Locating the share of Hg replaced by Cd at which HgTe (zinc blende) attains a given transverse speed of sound

The aim here is to find the share of Hg replaced by Cd for which HgTe (zinc blende) has a transverse speed of sound of 1.080 km/s, within 0.010 km/s, using PET-MAD-S 1.6 calculations in UPET 0.3.1. Runs are limited to 0, 25, 50, 75 and 100 %, and no intermediate settings are available.

Starting at 25 %, we obtain 1.120 km/s.
Because this is above the target and one run cannot show the trend, a second run at 75 % is needed. It yields 1.212 km/s.
Drawing a straight line through the two most recent points gives about 3 % for the target. The closest setting we can use is 0 %, and it yields 1.075 km/s.
The result is within the tolerance of the target value, so no further runs are needed.